The task is to find which of 11 crystals that contain tin comes to a longitudinal speed of sound of 3.834 km/s, allowing 0.100 km/s. The candidates are calculated with LDA in SIESTA 5.4.2, one at a time. Earlier calculations give the volume per atom for every candidate, as shown in the following table.

| candidate | structure | volume per atom (Å³) |
|---|---|---|
| SnPb2TeSe2 | I4/mmm | 29.0 |
| Si2GeSn | P-4m2 | 23.8 |
| Sn2SbBr | P-6m2 | 30.3 |
| ZnSnAs2 | R3m | 24.8 |
| Si5Sn | P3m1 | 21.9 |
| AuSn | NiAs type | 22.2 |
| NiSn | CsCl type | 15.2 |
| Ba2ZrSnO6 | P4/mmm | 14.1 |
| SnSO | Imma | 18.2 |
| Sr2ZrSnO6 | C2/m | 13.3 |
| Li2CuSn | F-43m | 14.5 |

Among crystals that contain tin, the longitudinal speed of sound has mostly been found to decrease as the volume per atom becomes larger in earlier results, so this helped decide which candidate to try next.

For the first candidate, Ba2ZrSnO6, the calculated longitudinal speed of sound is 6.707 km/s. This is too high, so the next candidate has a larger volume per atom: SnPb2TeSe2, with 29.0 Å³. It gives 3.489 km/s. The value is too low. The next choice is therefore Si2GeSn, which has a smaller volume per atom of 23.8 Å³, and its result is 5.593 km/s. The value is too high. The next choice is therefore ZnSnAs2, which has a larger volume per atom of 24.8 Å³, and its result is 4.178 km/s. Taking the results so far together with the rule that guided the search, the crystal we were looking for should have a volume per atom between 24.8 Å³ and 29.0 Å³. None of the remaining candidates falls in that range, so the search ends here without a match. The closest result was that of ZnSnAs2, at 4.178 km/s.